## The ionisation energy of films that contain selenium and the search for a match

Can one of 12 films that contain selenium reach an ionisation energy of 5.7 eV? A match within 0.1 eV counts. We test candidates one after another with r2SCAN+rVV10, run in the unnamed plane-wave code. Earlier calculations give the band gap of each candidate. The table lists them.

```
candidate          crystal structure    film  band gap (eV)
PbSe(110)                  rock salt  11.0 Å          0.230
PbSe2(100)                    I4/mcm  12.8 Å          0.229
Pb3SeS2(010)                    Immm  12.0 Å          1.523
SnPb2Te2Se(10-10)              P-3m1  11.8 Å          0.573
FeAsSe(010)                   P2_1/c   5.8 Å          0.295
Pb7SeS6(110)                    C2/m   8.3 Å          1.356
SnPbSeS(11-20)                   R3m   6.4 Å          0.412
CdPbSeS(11-20)                   R3m  10.4 Å          1.871
Cu2GeSe2S(100)                Cmc2_1  11.5 Å          0.721
Zn4TeSe2S(100)                 I-42m  14.2 Å          1.000
Cu4SeO(110)                    P-43m  13.2 Å          0.527
LiInSe2(010)                  Pna2_1   4.3 Å          2.687
```

Among films that contain selenium, a larger band gap mostly goes with a higher ionisation energy, according to earlier results. The search uses this to pick the next candidate. The search begins with Cu2GeSe2S(100). The calculation gives 4.9 eV. To bring the value up, we need a larger band gap. CdPbSeS(11-20) has 1.871 eV and gives 5.4 eV. Fitting a straight line to the last two results gives a band gap of about 2.561 eV. So LiInSe2(010) is next, at 2.687 eV. Its result is 6.4 eV. The search has not found the crystal it was after. Its band gap should be between 1.871 eV and 2.687 eV, judging by the results so far and by the rule that steered the search. None of the candidates not yet tried lies there. The nearest result was for CdPbSeS(11-20), at 5.4 eV.